# Crystals that contain lithium: picking a crystal by its density

Among 12 crystals that contain lithium, you look for a density of 1.7 g/cm³, with a tolerance of 0.3 g/cm³. The calculations run one by one in VASP with LDA. For each candidate you already know the mean atomic mass, as listed here.

| candidate | mean atomic mass (u) |
|---|---|
| LiY3Te2S3 (P-62m) | 69.4 |
| Na3LiS4 (P3m1) | 25.5 |
| LiGa2Au (Heusler) | 85.8 |
| Li2SnBiAsS6 (P3) | 55.4 |
| Li4Fe4Te3SeS4 (P3m1) | 52.6 |
| Li2AgSn (F-43m) | 60.1 |
| LiGaCdPt (F-43m) | 96.0 |
| Li2AgBi (Pm-3m) | 82.7 |
| LiAlTe2 (R-3m) | 72.3 |
| LiCo6P4 (P-6m2) | 44.0 |
| CsLiPb2Cl6 (P4/mmm) | 76.7 |
| CaLiH3 (cubic perovskite) | 10.0 |

We pick candidates with a simple rule that holds for crystals that contain lithium: a higher mean atomic mass usually comes with a higher density.

1. The search begins with LiCo6P4. The calculation yields a density of 6.9 g/cm³.
2. That is too high, so the next candidate has a lower mean atomic mass: CaLiH3, with 10.0 u. It gives 1.9 g/cm³.

The value is close enough to 1.7 g/cm³, so this crystal is the answer.